Our aim is a density of 10.36 g/cm³ for Ni2CuSn (Heusler), within 0.04 g/cm³. The setting to vary is the share of Ni replaced by Pd, and each run is a MACE-MPA-0 calculation in MACE. Runs can be done at 0, 25, 50, 87.5 and 100 %, but not at any setting in between or beyond.

At 50 %, the first result is 9.85 g/cm³. We are below the target, and with only one run we cannot say which way to go. Trying 0 % gives 9.33 g/cm³. Drawing a straight line through the last two points puts the target near 99 %, so we run at 100 %, the closest setting available, and get 10.38 g/cm³. That meets the target of 10.36 g/cm³. The search is complete after three runs.